## Search for the pressure that gives BaSrTi2Se6 (P4/mmm) a target volume per atom

Sought: the pressure at which the volume per atom of BaSrTi2Se6 (P4/mmm) reaches 25.5 Å³, within 0.1 Å³. This is answered by calculations with MACE-MPA-0 in MACE 0.3.16. Calculations are possible at 0, 2, 4 and 8 GPa and at no other setting.

The search begins at 4 GPa, which gives 23.9 Å³. So far the result is too low. It is known that pressure lowers the volume per atom. The next setting was therefore 2 GPa, which gave 24.6 Å³. A straight line through the last two runs reaches the target at about -0.6 GPa. The nearest available setting, 0 GPa, gives 25.5 Å³. The target is reached within the tolerance, and the search is stopped.

The runs are collected in the following table, in the order in which they were carried out.

<table>
<tr><th>pressure (GPa)</th><th>volume per atom (Å³)</th></tr>
<tr><td>4</td><td>23.9</td></tr>
<tr><td>2</td><td>24.6</td></tr>
<tr><td>0</td><td>25.5</td></tr>
</table>